Which of these 16 crystals that contain zinc has a minimum optical phonon frequency of 35 cm⁻¹, within 4 cm⁻¹? We find out by calculating one candidate after another with r2SCAN in the unnamed plane-wave code. From earlier calculations, the bulk modulus of each candidate is already known:

| candidate | bulk modulus (GPa) |
|---|---|
| Zn4Hg2Te3Se3 (P3m1) | 50.8 |
| Zn2Hg2SeS3 (P3m1) | 62.3 |
| MgZnGe2O6 (R3) | 189.3 |
| Zn2Ge (antifluorite) | 74.1 |
| Zn3CdTe3Se (P3m1) | 48.6 |
| Zn3Au (Cu3Au type) | 115.5 |
| Zn2AlAgTe4 (I-42m) | 48.7 |
| ZnCdSb4 (F222) | 36.4 |
| HfZn2 (cubic Laves) | 122.4 |
| ZnO (P4_2/mnm) | 137.8 |
| Mg2ZnHg3O6 (C2/m) | 110.8 |
| MgZnSn2O6 (R3) | 164.4 |
| ZnAlGaSe4 (I-4) | 44.4 |
| MgZnHgO3 (P3m1) | 117.4 |
| Mg2ZnCdO4 (Amm2) | 114.9 |
| ZnO (wurtzite) | 150.1 |

Earlier results for crystals that contain zinc show that those with a higher bulk modulus mostly have a higher minimum optical phonon frequency. That guides the choice here.

1. First candidate: ZnO (wurtzite). Its minimum optical phonon frequency comes out at 92 cm⁻¹.
2. Too high, so we go to a lower bulk modulus: Zn2Ge (74.1 GPa), which gives 129 cm⁻¹.
3. Zn2Ge moves us away from the target instead of toward it. The bulk modulus alone does not settle it. We go on searching. Since that is too high, we pick a crystal with a lower bulk modulus, namely ZnCdSb4 at 36.4 GPa. It gives 36 cm⁻¹.

This crystal meets the condition, and the search ends here.